### Finding the pressure at which WMoO6 (P4/mmm) reaches a target volume per atom

The task is to find the pressure at which WMoO6 (P4/mmm) has a volume per atom of 13.107 Å³, to within 0.030 Å³. Calculations with PBEsol, performed in VASP, provide the answer. Each run must use one of the following settings: 0, 4, 8 and 12 GPa.

At 8 GPa, the calculation yields 13.284 Å³.

The value obtained so far is too high. Since pressure lowers the volume per atom, the next run uses 12 GPa, which gives 13.095 Å³.

With this value the target of 13.107 Å³ is met within the tolerance, and the search is finished.

If one interpolates between the runs, the value 13.107 Å³ itself corresponds to a setting of about 11.75 GPa.